This section looks for the biaxial strain in the (001) plane at which the volume per atom of Cd2SeS (P4/mmm) comes to 21.55 Å³ (to within 0.04 Å³). The calculations use PET-MAD-S 1.6 in UPET. The choice of settings is limited to -1, 0, +1 and +2 %, and no further values can be calculated.

At +2 %, the starting point, the result is 22.11 Å³.

The value so far is too high. Since stretching a crystal usually gives it more volume, the next setting to try is 0 %, which gives 21.57 Å³. With 21.57 Å³ at 0 %, the result is close enough to 21.55 Å³, and the search ends after two runs.